Task: determine the share of P replaced by Sb for which the mean nearest-neighbour distance of GaIn3P4 (P-43m) equals 2.5686 Å to within 0.0090 Å, using PET-MAD-S 1.6 calculations in UPET. The available settings are 0, 25, 50, 75 and 100 %. Runs cannot be performed anywhere else.

A first calculation at 75 % yields 2.5936 Å. Too high, but the direction cannot be judged from one point. A second run at 25 % gives 2.4991 Å. The results at 25 % and 75 % bracket the target. At 50 %, between them, we obtain 2.5508 Å. Between the neighbouring settings 50 % and 75 % the result passes 2.5686 Å, but neither comes within the tolerance. The best available is 50 %, giving 2.5508 Å. Drawing a straight line between the two results, the target would be reached at about 60 %.